### Setting the volume per atom of AlBN2 (R3m) by adjusting the pressure

Problem: at which pressure does the volume per atom of AlBN2 (R3m) reach 8.123 Å³, within 0.010 Å³? I answer this with PBEsol calculations in VASP 6.6.1. Only the following settings can be computed: 0, 2.5, 5 and 10 GPa.

At 0 GPa I obtain 8.196 Å³. So far the value is too high. From physics, pressure lowers the volume per atom. I therefore continue with 5 GPa, and the result is 8.040 Å³. From the last two points, a straight line gives roughly 2.3 GPa. The closest setting I can use is 2.5 GPa, and it gives 8.117 Å³. This is within the tolerance, so the search ends here after three runs.

All runs from the steps above are listed below in the order I made them.

| pressure (GPa) | volume per atom (Å³) |
|---|---|
| 0 | 8.196 |
| 5 | 8.040 |
| 2.5 | 8.117 |